For MgZn3O4 (P3m1), we search for the biaxial strain in the (0001) plane that gives a volume per atom of 11.69 Å³ within 0.01 Å³, calculating each setting with rigid-ion Morse in LAMMPS. Keep in mind that calculations are available only at -1, -0.5, 0, +0.5 and +1 %, so the answer has to be one of these settings.

Starting at 0 %, we find 11.73 Å³. So far the result is too high. Recall that stretching a crystal usually gives it more volume. Following that, we try -0.5 % next and obtain 11.70 Å³. This meets the target of 11.69 Å³ within the tolerance, so no further runs are needed.